Among 11 crystals that contain antimony, we look for one whose density is 4.644 g/cm³, allowing 0.100 g/cm³. Each candidate's density is calculated in turn using PBEsol in VASP. For each candidate, the mean atomic mass is known in advance, as the following table shows.

| candidate | structure | mean atomic mass (u) |
|---|---|---|
| ScAlSb2O6 | R3m | 41.1 |
| In4BiSbP2 | R3m | 106.5 |
| TaCd2SbAs4 | Pmm2 | 103.4 |
| HoNiSb | half-Heusler | 115.1 |
| Ga3Sb2As | Imm2 | 87.9 |
| GaSbAs2 | P-4m2 | 85.3 |
| Al2SbP | R3m | 51.7 |
| Ge2BiSbTeSe4 | Cm | 102.2 |
| Sb3AsS3 | R3m | 76.6 |
| Li3SbO3 | I-43m | 27.2 |
| BaAgSb | P6_3/mmc | 122.3 |

Among crystals that contain antimony, a higher mean atomic mass has mostly gone together with a higher density in earlier results. This trend, which we apply only within crystals that contain antimony, guides our choice.

We start with In4BiSbP2 and obtain a density of 5.796 g/cm³. The value is too high. A lower mean atomic mass should help, so we take Ga3Sb2As, whose mean atomic mass is 87.9 u, and obtain 5.509 g/cm³. Taking the last two results as points on a straight line places the target at a mean atomic mass near 31.8 u. With 27.2 u, Li3SbO3 is the nearest remaining candidate. It gives 4.033 g/cm³. Drawing a straight line through the last two results, we expect the target near a mean atomic mass of 52.3 u. The closest remaining candidate is Al2SbP (51.7 u), which yields 3.484 g/cm³. This goes against the rule of thumb, since Al2SbP lands further from the target. Other things than the mean atomic mass matter too, and the search carries on. Since the result is below the target, we turn to a crystal with a higher mean atomic mass, namely Sb3AsS3 (76.6 u). It gives 4.594 g/cm³. This is the crystal we were looking for, so the search ends here after five runs.